This memo covers a search through 16 crystals that contain zirconium for an effective electron mass of 0.77 mₑ, with a tolerance of 0.02 mₑ. I run PBEsol calculations in CP2K on one candidate at a time. I did not relax the structures in this step. They had been relaxed with r2SCAN beforehand. For each candidate, the minimum direct gap is known from earlier calculations:

| candidate | structure | minimum direct gap (eV) |
|---|---|---|
| Zr3SiO8 | Pmmm | 1.35 |
| Ba3Zr2TiO9 | P4/mmm | 2.01 |
| ZrHf2GeO8 | C2/m | 2.28 |
| SrZrAl2O6 | R32 | 3.56 |
| LaZrNO2 | Pmma | 1.17 |
| ZrAl2PbO6 | I-42m | 2.71 |
| ZrHf2GeO8 | Cmmm | 2.34 |
| BaSrZrTiO6 | Pmmm | 2.33 |
| ZrPbBi2O6 | Pmm2 | 1.08 |
| BaZr2PbO6 | Fm-3m | 3.16 |
| ZrCdN2 | P3m1 | 1.24 |
| Ba3Zr2HfO9 | P4/mmm | 3.39 |
| ZrGe2O6 | Immm | 0.89 |
| ZrO2 | fluorite | 3.75 |
| BaZr2PbO6 | Pmm2 | 3.52 |
| Li2ZrTeO6 | R3 | 3.42 |

For crystals that contain zirconium, earlier results link a larger minimum direct gap to a larger effective electron mass in most cases. That guided which candidate I took.

1. For BaZr2PbO6 (Fm-3m), the first candidate, I get 0.35 mₑ.
2. The value lies below the target, which points to a larger minimum direct gap. The next candidate is ZrO2, with 3.75 eV, and it yields 0.78 mₑ.

That is within tolerance of the target, so this is the crystal the search was for.